## The share of In replaced by Al at which InN (wurtzite) reaches the wanted density

To find the share of In replaced by Al at which InN (wurtzite) has a density of 3.129 g/cm³ (within 0.200 g/cm³), I did a series of PET-OMat-S runs with UPET 0.3.1. I should mention that I'm limited to 0, 37.5, 62.5, 87.5 and 100 %, and runs at any other setting aren't possible.

Starting at 62.5 %, I obtained 4.930 g/cm³. Too high, then, though from one point there's no telling which way to go. I therefore did a second run at 37.5 %, which came out at 5.768 g/cm³. Since the last step took the value further from the target, I switched to 87.5 %, on the other side, which gave 3.843 g/cm³. That step went the right way but not far enough, so I went further, to 100 %, which gave 3.201 g/cm³. That falls within the tolerance, so no further runs were needed.